Among 13 crystals of space group Cmmm, we want one whose band gap comes to 2.90 eV, within 0.10 eV. Calculations run one candidate at a time with revTPSS in VASP 6.6.1.

For each candidate, the mean nearest-neighbour distance from earlier calculations is as follows.

\begin{tabular}{lr}
\hline
candidate & mean nearest-neighbour distance (Å) \\
\hline
TaNb3W4 & 2.73 \\
HfTiO4 & 2.00 \\
MgZnO2 & 1.96 \\
ZrSiO4 & 1.86 \\
HfSnO4 & 2.08 \\
HfSiSn2O8 & 1.92 \\
NbAl & 2.80 \\
TaW4Mo3 & 2.72 \\
YAl3N4 & 2.09 \\
Sc4AlGaN6 & 2.14 \\
ZrHfO4 & 2.09 \\
SiGeO4 & 1.82 \\
AlW & 2.68 \\
\hline
\end{tabular}

Past results for crystals of space group Cmmm point the way: a larger mean nearest-neighbour distance has mostly come with a smaller band gap, and the choice follows from that.

We start with AlW, which gives a band gap of 0.00 eV.

Too low a value calls for a smaller mean nearest-neighbour distance. The candidate ZrSiO4, with 1.86 Å, is calculated next and gives 1.46 eV.

Below the target. SiGeO4 has a smaller mean nearest-neighbour distance, 1.82 Å, and gives 2.92 eV.

This crystal meets the requirement, which finishes the search after three runs.